For AlCuAg2 (P4/mmm), the pressure is sought at which the mean nearest-neighbour distance equals 2.6838 Å to within 0.0040 Å. The mean nearest-neighbour distance is calculated with PBEsol using GPAW 26.7.0. The accessible settings are limited to 0, 4, 8 and 16 GPa, and the answer is therefore confined to these values.

At 0 GPa, the result was 2.7329 Å.

It is known that pressure usually brings the atoms closer together. As the present value is too high, the search moved to 8 GPa, which gave 2.6842 Å. The result agrees with the target of 2.6838 Å within the tolerance, so no further runs are needed. The search took two runs.